The biaxial strain in the (001) plane giving a mean nearest-neighbour distance of 2.343 Å ± 0.001 Å for Cr3Rh (Pm-3n) is sought. Runs are made with HISS in the unnamed code. The available settings are limited to -1, -0.5, 0, +0.5 and +1 %.

The first run is made at 0 %. Result: 2.351 Å. Because stretching a crystal usually moves its atoms apart, and the value obtained so far is too high, the search was moved to −0.5 %. This run gave 2.343 Å. This is within the tolerance, and the search ends.